I want the pressure at which Al4TeSeS2 (P3m1) has a maximum zone-centre phonon frequency without LO shift of 467 cm⁻¹, to within 2 cm⁻¹. To find it, I run rVV10 calculations in VASP. I can only carry out calculations at 0, 1.5, 3 and 6 GPa and at no other setting.

A first run at 0 GPa yields 446 cm⁻¹.

I began with the setting at the end of the range. The value there is too low, so the remaining candidates all lie on one side, and I continue with 3 GPa, which gives 466 cm⁻¹.

This is within the tolerance, so the search ends here after two runs.